**The maximum zone-centre phonon frequency without LO shift of crystals of four elements: a search for a target value**

The task is to find, among 11 crystals of four elements, one whose maximum zone-centre phonon frequency without LO shift equals 707.04 cm⁻¹ within 40.00 cm⁻¹. Calculations with r2SCAN in the unnamed plane-wave code are done one candidate at a time. Below, the candidates appear with their known mean atomic mass.

```
candidate   structure  mean atomic mass (u)
KNaGa2Te4        I422                  89.0
InBi2BrO4      P4/mmm                  84.6
NaScZn4As4       P2/m                  62.9
YSc3InN5         Imm2                  40.9
YGa2BN4          P3m1                  36.9
Sc2GaIn2N5       C2/m                  45.9
ZrTiCo2Bi2      P-4m2                 112.5
TaNbV2C4       P4/mmm                  53.0
MgBeGe2As4        I-4                  59.8
ZnCdSeS          Pmm2                  72.2
Ca2PH3O6        P-62m                  17.5
```

Earlier results for crystals of four elements show a pattern. Those with a higher mean atomic mass mostly have a lower maximum zone-centre phonon frequency without LO shift. This guides the choice of candidates.

The first candidate is Sc2GaIn2N5. Its maximum zone-centre phonon frequency without LO shift comes out as 619.88 cm⁻¹. The result lies below the target. We therefore turn to a crystal with a lower mean atomic mass: YSc3InN5, at 40.9 u. Its value is 626.84 cm⁻¹. The value is too low. A lower mean atomic mass is called for, so YGa2BN4 comes next (36.9 u). The result is 1183.89 cm⁻¹. This search closes without a result after three runs. Its guiding rule and the values found so far point to a mean atomic mass above 36.9 u and below 40.9 u. No candidate left untried lies in that window. The best approach was 626.84 cm⁻¹, for YSc3InN5.